At which biaxial strain in the (001) plane does the volume per atom of ZrO2 (P4_2/nmc) come to 11.38 Å³, within 0.04 Å³? The search answers this with PBEsol calculations in VASP. Calculations are available only at 0, +1, +2 and +3 %.

A first calculation at +1 % yields 11.28 Å³. A result that is too low calls for a change of setting. The change is chosen because stretching a crystal usually gives it more volume. +3 % is taken next. It yields 11.65 Å³.

A linear estimate from the last two runs puts the target near +1.5 %. The closest setting that can be used is +2 %. The run there gives 11.46 Å³. Between +1 % and +2 % there is no further setting. Their results enclose the target of 11.38 Å³. Neither lies within the tolerance. +2 % is closest, with 11.46 Å³. The target would be reached at about +1.6 % on a straight line.